**Ce3Ga (Cu3Au type): the pressure that gives the wanted change in volume per atom**

For Ce3Ga (Cu3Au type), the pressure giving a change in volume per atom of -2.0 % (within 0.1 %) is determined by a series of LDA runs in VASP. Calculations are available for 0.5, 1, 1.5 and 2 GPa only.

The first calculation, at 1 GPa, results in -1.4 %. The value is too high. Since one run does not show which way to go, a second run is made at 1.5 GPa, giving -2.0 %. With this, the tolerance is satisfied. In total, two runs were made.